Identification of a crystal with a specified ionisation energy among films that contain oxygen

The objective was an ionisation energy of 6.96 eV, within 0.10 eV, from one of 11 films that contain oxygen. Candidates were calculated one after another in CP2K with PBE. Before these calculations, all structures were relaxed with PBEsol.

Values of band gap for all candidates, taken from previous calculations, were as follows.

```
candidate        crystal structure    film  band gap (eV)
Ti2N2O(110)                 Cmc2_1   5.1 Å           2.25
Mg4ZnO5(110)                  C2/m   8.5 Å           1.61
LaY3O6(010)                     Cm   3.7 Å           2.76
LiGaO2(11-20)                 R-3m   4.4 Å           2.03
AgBiTeO(100)                P4/nmm   4.1 Å           0.52
SiO2(0001)                  P3_221   5.5 Å           3.74
Mg2P2O7(110)                  C2/m  10.0 Å           4.87
GaAgO2(11-20)                 P3m1   9.4 Å           0.33
Ca2SnO4(010)                  Pbam  14.5 Å           2.75
YNbO4(100)                    P2_1   5.1 Å           2.78
MgZn3Hg2O6(100)                 C2   5.1 Å           1.85
```

Earlier results for films that contain oxygen showed that those with a larger band gap mostly had a higher ionisation energy. This trend was used to choose the next candidate. The initial candidate, LiGaO2(11-20), yielded an ionisation energy of 5.49 eV. Too low. The next candidate, SiO2(0001), had a larger band gap (3.74 eV) and gave 8.33 eV. Drawing a straight line through the last two points gave a band gap of about 2.92 eV. YNbO4(100), with 2.78 eV, was nearest among those left and yielded 6.91 eV. This crystal matched the requirement, and the search ended after three runs.